# Finding the pressure that gives Li2GaAu (F-43m) a prescribed maximum zone-centre phonon frequency without LO shift

The maximum zone-centre phonon frequency without LO shift of Li2GaAu (F-43m) is to be brought to 425 cm⁻¹, with a tolerance of 4 cm⁻¹, by varying the pressure. All values are obtained from r2SCAN calculations in the unnamed code. The settings at which a calculation may be performed are restricted to 0, 5, 10 and 15 GPa.

First, the calculation is carried out at 0 GPa. The result is 395 cm⁻¹. The value from the first run, made at a limiting setting, is too low. The search is thus confined to one side, and 10 GPa is tried next, giving 453 cm⁻¹. The linear estimate from the last two runs is about 5.2 GPa. Since 5 GPa is the nearest available setting, it is chosen, and it gives 427 cm⁻¹. The result agrees with the target within the tolerance, so the search is stopped after three runs.